Task: determine the biaxial strain in the (001) plane for which the net spin moment per atom of ZrHf2V (Imm2) equals 0.47 μB to within 0.01 μB, using PBEsol calculations in CP2K 2026.2. The geometries used here come from relaxations with PBE. The available settings are -1, -0.5, 0, +0.5 and +1 %. Runs cannot be performed anywhere else.

Run 1 at 0 %: 0.44 μB. The result is too low. To find the direction a second run is needed: at -0.5 % it gives 0.41 μB. A linear estimate from the last two runs puts the target near +0.50 %. We take the closest setting, +0.5 %, and obtain 0.47 μB. This falls within the tolerance, which ends the search.

The runs described above are collected in the following table, in the order they were performed.

```
strain (%)  net moment per atom (μB)
0                               0.44
-0.5                            0.41
0.5                             0.47
```